The question addressed was which of 12 crystals of four elements attains a band gap of 3.414 eV, within 0.100 eV. The band gap was calculated successively for single candidates, using PBEsol with the unnamed code.

Values of formation energy from earlier calculations are collected below for all candidates.

| candidate | structure | formation energy (eV/atom) |
|---|---|---|
| ZrTiPb2O6 | P4/mcc | -2.427 |
| ZrAl2PbO6 | P4/mmm | -2.583 |
| KLaHfO4 | P4/nmm | -3.129 |
| ScMn2SbO6 | Fm-3m | -1.500 |
| ZrSiGe4Sn2 | Cm | 0.057 |
| ReMoTe2S2 | Imm2 | -0.539 |
| CdAg2SiS4 | I-42m | -0.466 |
| CsRbPb2Cl6 | Pmn2_1 | -1.552 |
| HgGeTeS | P4/mmm | -0.037 |
| Ni3PdSi3Ge | Pm | -0.525 |
| ZnAlSbTe | R3m | -0.254 |
| Al2Ga2SbP3 | Amm2 | -0.336 |

Among crystals of four elements, a higher formation energy has mostly been found together with a smaller band gap in earlier results. The choice of the next candidate is guided by this.

1. The calculations began with ZnAlSbTe, whose band gap came out as 1.095 eV.
2. A result below the target was obtained, so ZrAl2PbO6 was selected, having a lower formation energy of -2.583 eV/atom. The calculation gave 1.823 eV.
3. The value falls short of the target. Accordingly, KLaHfO4, whose formation energy is lower at -3.129 eV/atom, was calculated next and yielded 3.380 eV.

This crystal is therefore the one that was sought, and the search is ended.